# Finding a suitable transverse speed of sound among crystals that contain lithium

The task was to find which of 12 crystals that contain lithium had a transverse speed of sound of 3.883 km/s, within 0.090 km/s. The transverse speed of sound was calculated with PET-OMat-S in UPET for one candidate at a time. Earlier calculations had given the mean nearest-neighbour distance for each candidate, as shown in the following table.

| candidate | structure | mean nearest-neighbour distance (Å) |
|---|---|---|
| Na3LiBrCl3 | R3m | 2.55 |
| Na3LiBr3Cl | R3m | 2.60 |
| LiCu2 | CdI2 type | 2.57 |
| LiBiS2 | R-3m | 2.77 |
| Li8SeS3 | Pm-3m | 2.49 |
| LiFe3Co3SiGe3 | R3m | 2.39 |
| Li4Ga4Si3Ge | P-43m | 2.55 |
| LiTiFePt | F-43m | 2.59 |
| Li2AlPTe | P4/mmm | 2.54 |
| Li18Si5Ge3 | P3m1 | 2.55 |
| Li4ZrTi3 | I4mm | 2.86 |
| LiCrSeS | R3m | 2.50 |

Earlier results showed a trend for crystals that contain lithium: those with a larger mean nearest-neighbour distance mostly had a lower transverse speed of sound. This guided which candidate was tried.

For the first candidate, Na3LiBrCl3, the transverse speed of sound was 1.489 km/s. The value was too low. The next candidate therefore had a smaller mean nearest-neighbour distance: Li8SeS3, with 2.49 Å, which gave 3.871 km/s. Since this was close enough to 3.883 km/s, this crystal was the one looked for and the search ended after two runs.